The aim is a density of 6.737 g/cm³ for Zr3NbC4 (R-3m), within 0.010 g/cm³, and the biaxial strain in the (0001) plane needed for it is determined by calculation (PET-OMat-S, UPET 0.3.1). Only the settings -1, 0, +1 and +2 % are available for the runs.

A first run was made at 0 %, giving 6.834 g/cm³.

The result so far is too high. Given that stretching a crystal usually lowers its density, the appropriate next setting is +1 %, and the value obtained with it is 6.742 g/cm³. This agrees with the target of 6.737 g/cm³ within the tolerance. The search is therefore completed, after two runs.